Which of 10 films with (100) faces that contain arsenic has a surface energy of 0.61 J/m², within 0.03 J/m²? We calculate the surface energy one candidate at a time with PBE in VASP.

From earlier calculations, the mean nearest-neighbour distance is already known for every candidate:

| candidate | crystal structure | film | mean nearest-neighbour distance (Å) |
|---|---|---|---|
| CaPd2As2(100) | I4/mmm | 8.7 Å | 2.60 |
| Na2PdAs2(100) | Cmcm | 6.0 Å | 2.66 |
| AlIn2As3(100) | I-4m2 | 8.5 Å | 2.57 |
| Ga2In3As4P(100) | Imm2 | 6.3 Å | 2.55 |
| LiFeAs(100) | P4/nmm | 3.8 Å | 2.43 |
| Tl2Ag2AsCl(100) | Pmn2_1 | 9.2 Å | 2.68 |
| Al2Ga3AsP4(100) | Imm2 | 5.9 Å | 2.37 |
| Al5As2N3(100) | I-4m2 | 7.1 Å | 2.03 |
| BaMnCoAs2(100) | I-4m2 | 4.0 Å | 2.53 |
| AlNiPtAs(100) | Pmn2_1 | 7.4 Å | 2.39 |

Among films with (100) faces that contain arsenic, a larger mean nearest-neighbour distance has mostly gone with a lower surface energy in earlier results. We use that to guide the choice.

1. The search begins with BaMnCoAs2(100). Its surface energy is 0.81 J/m².
2. The result is too high, so the next mean nearest-neighbour distance should be larger. Na2PdAs2(100) has 2.66 Å. It gives 0.17 J/m².
3. Drawing a straight line through the last two points, the target should sit at a mean nearest-neighbour distance near 2.57 Å. The closest remaining candidate is AlIn2As3(100) at 2.57 Å, which gives 0.51 J/m².
4. The linear estimate from the last two results is a mean nearest-neighbour distance of about 2.54 Å. We take Ga2In3As4P(100), at 2.55 Å the nearest one left, and get 0.53 J/m².

We are closing this search with no hit. Judging by the results so far and the rule we searched by, the mean nearest-neighbour distance of the wanted crystal should lie between 2.53 Å and 2.55 Å. None of the untried candidates has a mean nearest-neighbour distance in that interval. The closest was Ga2In3As4P(100), with 0.53 J/m².